Using Quantum ESPRESSO and PBEsol, the density of 13 crystals of space group P-6m2 is calculated one candidate at a time until a value of 9.774 g/cm³ within 0.300 g/cm³ is found. Each candidate is listed below with its known mean atomic mass.

| candidate | mean atomic mass (u) |
|---|---|
| MnZnO2 | 38.1 |
| TiCo6Si2Ge4 | 57.6 |
| CaNi4Si2Pb | 67.3 |
| HfNb2VN4 | 58.9 |
| NiMo5 | 89.7 |
| Hf2CN | 95.7 |
| La2ZnGaNi8 | 73.5 |
| MnGa2SiO6 | 31.8 |
| BaYMg4 | 53.9 |
| ZrTi2 | 62.3 |
| ScAl2P3 | 32.0 |
| Hf2GeO3 | 79.6 |
| Co2SO | 41.5 |

Earlier results for crystals of space group P-6m2 show that those with a higher mean atomic mass mostly have a higher density. For crystals of space group P-6m2, this is used to guide the choice.

1. The first candidate is CaNi4Si2Pb, with a calculated density of 7.223 g/cm³.
2. With the result too low, NiMo5 is calculated next, as its mean atomic mass of 89.7 u is higher. The value obtained is 10.120 g/cm³.
3. A straight-line estimate through the last two results gives a mean atomic mass of about 87.0 u. The nearest remaining candidate, Hf2GeO3 at 79.6 u, yields 10.071 g/cm³.

The crystal sought is thereby found, and no further candidates are examined.